We searched 10 films that contain germanium for an ionisation energy of 7.687 eV within 0.100 eV, calculating one candidate at a time with HSE06@PBE in GPAW. These calculations use structures relaxed with PBEsol. The band gap of each candidate is known from earlier calculations and listed below.

| candidate | crystal structure | film | band gap (eV) |
|---|---|---|---|
| SiGe(010) | Imm2 | 3.9 Å, H-capped | 2.8 |
| MgGeO3(001) | C2/c | 10.2 Å | 4.4 |
| SiGe3(10-10) | P6_3mc | 6.9 Å, H-capped | 1.7 |
| CdGeP2(110) | I-42d | 8.1 Å | 1.5 |
| Ga2SiGeO7(010) | Cm | 12.4 Å | 4.5 |
| GeSnN2(010) | Ima2 | 7.7 Å | 2.0 |
| Ge2N2O(010) | Cc | 10.8 Å | 3.2 |
| Ge4SnTe5(010) | Cm | 4.2 Å | 0.7 |
| Si4GeSn(010) | Imm2 | 8.0 Å, H-capped | 1.5 |
| SiGeO4(001) | P-42_1m | 11.1 Å | 2.8 |

Earlier results show that, for films that contain germanium, the ionisation energy is mostly higher when the band gap is larger. This guides which candidate comes next. For CdGeP2(110), the first candidate, the result is 5.738 eV. Since the value is too low, we pick Ge2N2O(010) with its larger band gap (3.2 eV) and obtain 7.538 eV. Below the target, hence MgGeO3(001) next, whose band gap of 4.4 eV is larger. Result: 7.689 eV. The target, 7.687 eV, is met within tolerance, so the search ends with this crystal after three runs.